## Search among crystals with the cubic perovskite structure for a set mean nearest-neighbour distance

Among 16 crystals with the cubic perovskite structure, one with a mean nearest-neighbour distance of 2.505 Å (tolerance 0.040 Å) is sought. The mean nearest-neighbour distance is calculated candidate by candidate using PBEsol in GPAW. The candidates are listed below with their mean atomic mass, which is already known.

| candidate | mean atomic mass (u) |
|---|---|
| KNbH3 | 27.0 |
| SnPbO3 | 74.8 |
| SrGeO3 | 41.6 |
| LaAlO3 | 42.8 |
| CsHgBr3 | 114.6 |
| SrGeSe3 | 79.4 |
| MoPbO3 | 70.2 |
| TiBiO3 | 61.0 |
| SrGeS3 | 51.3 |
| SrTiO3 | 36.7 |
| LiPbBr3 | 90.8 |
| LaNiO3 | 49.1 |
| ZrSnO3 | 51.6 |
| CsHgF3 | 78.1 |
| VPbO3 | 61.2 |
| CsSnF3 | 61.7 |

Among crystals with the cubic perovskite structure, a higher mean atomic mass has mostly gone with a larger mean nearest-neighbour distance in earlier results. The search uses this to pick the next candidate. The first calculation, for CsHgBr3, gives a mean nearest-neighbour distance of 3.003 Å. Since this lies above the target, the next candidate is SrGeSe3, with a lower mean atomic mass of 79.4 u. It gives 2.719 Å. A linear estimate from the last two results points to a mean atomic mass of roughly 52.9 u. The closest remaining candidate is ZrSnO3, at 51.6 u, which gives 2.231 Å. On a linear estimate, the target corresponds to a mean atomic mass near 67.2 u. Among the remaining crystals MoPbO3 is closest, at 70.2 u, and its result is 2.150 Å. Contrary to the rule of thumb, MoPbO3 takes the value further from the target. Evidently the mean atomic mass is not the only factor. As the result is too low, the search moves to a higher mean atomic mass, choosing CsHgF3 (78.1 u). This gives 2.479 Å. The search is complete after five runs, as this is the crystal sought.